### The biaxial strain in the (001) plane that gives Si3Ge3N8 (Imm2) a chosen minimum direct gap

For Si3Ge3N8 (Imm2), the aim is to locate the biaxial strain in the (001) plane at which the minimum direct gap equals 1.96 eV within 0.01 eV. The runs below were done with LDA in Quantum ESPRESSO. The geometries are taken from an earlier relaxation carried out with PBE. For this question the available runs cover -2, -1, 0, +1 and +2 % only.

The opening run is made at 0 % and comes out at 1.93 eV. Since the result is too low and one run cannot indicate the direction, +2 % is tried next, with the result 1.85 eV. By a linear estimate from the last two runs, the target should lie near −0.8 %. Using the closest available setting, −1 %, gives 1.96 eV. This meets the target of 1.96 eV within the tolerance, and the search is complete.

All runs from the steps above are collected in the table below, kept in the order in which they were done.

<table>
<tr><th>strain (%)</th><th>minimum direct gap (eV)</th></tr>
<tr><td>0</td><td>1.93</td></tr>
<tr><td>2</td><td>1.85</td></tr>
<tr><td>−1</td><td>1.96</td></tr>
</table>